### Selecting from crystals of space group P-1 by density of states near the Fermi level

Problem: find one of 8 crystals of space group P-1 with a density of states near the Fermi level of 0.63 states/eV per atom, allowing 0.01 states/eV per atom. Calculations use PBEsol in VASP, one candidate at a time. For each candidate, the mean nearest-neighbour distance from earlier calculations is:

```
candidate,mean nearest-neighbour distance (Å)
AgPbF6,2.07
AgSiF6,1.75
ReSb4,2.65
CuIr,2.43
KHg,3.24
MgAl4,2.84
AgGeF6,1.85
AgSnF6,2.00
```

For crystals of space group P-1, earlier results indicate that the density of states near the Fermi level is mostly lower where the mean nearest-neighbour distance is larger. The choice of candidates follows this trend.

For AgSiF6, the first candidate, the calculation gives 0.67 states/eV per atom. This result is too high. A crystal with a larger mean nearest-neighbour distance is tried next. That is AgGeF6, with a mean nearest-neighbour distance of 1.85 Å. It gives 0.63 states/eV per atom. The condition is satisfied, and the search is complete after two runs.